We want to know at what thickness of a film with (11-20) faces the surface energy of ZnSiN2 (P3m1) comes to 0.942 J/m², give or take 0.006 J/m². To find out, we run PBE in VASP 6.6.1. The settings we are able to run are 4.6, 6.1, 7.7 and 9.2 Å, and no others.

The first setting is 4.6 Å, which gives 1.224 J/m².

The first run used the setting at one end of the range, and its result was already too high. That leaves only the settings on one side, so the next run uses 7.7 Å, which gives 0.941 J/m².

This is within the tolerance of the target, so the search stops here.